### Choosing the biaxial strain in the (0001) plane at which GaIn3P4 (R3m) attains a required volume per atom

At which biaxial strain in the (0001) plane does the volume per atom of GaIn3P4 (R3m) reach 23.79 Å³, to within 0.04 Å³? Calculations with PBEsol in VASP are used to find out. Calculations can be run only at the following settings: -2.4, -1.6, -0.8 and 0 %.

The first run, at 0 %, gives 24.06 Å³. So far the result is too high. Given that stretching a crystal usually gives it more volume, the setting on the side indicated is −1.6 %, and it yields 23.52 Å³. A linear estimate from the last two runs puts the target at roughly −0.80 %. We therefore run at −0.8 %, the closest available setting, and obtain 23.79 Å³. The result falls within the tolerance, so no further runs are needed. In all, three runs were made.